## Ag (bcc): adjusting strain along [001] under uniaxial stress to reach a set Fermi velocity

Runs with r2SCAN+D3(BJ) in VASP 6.6.1 search for the strain along [001] under uniaxial stress that brings the Fermi velocity of Ag (bcc) to 14.509 ×10⁵ m/s, within 0.010 ×10⁵ m/s. At 0, +1.2, +2.4 and +3.6 % a run is possible, and at no other setting.

Starting at 0 % yields 14.418 ×10⁵ m/s.
Already at an end of the range, the first run gave a value that is too low. That leaves settings on one side only. Next is +2.4 %, which gives 14.481 ×10⁵ m/s.
A straight line through the last two runs reaches the target near +3.5 %. The nearest available setting is +3.6 %, which gives 14.534 ×10⁵ m/s.
No setting hits the target. +2.4 % and +3.6 % are neighbours, and 14.509 ×10⁵ m/s lies between their results, but neither result is within the tolerance. Closest is +3.6 %, with 14.534 ×10⁵ m/s. A straight line between the two reaches 14.509 ×10⁵ m/s at about +3.0 %.

The table gives every run, in order of execution.

| strain (%) | mean Fermi velocity (×10⁵ m/s) |
|---|---|
| 0 | 14.418 |
| 2.4 | 14.481 |
| 3.6 | 14.534 |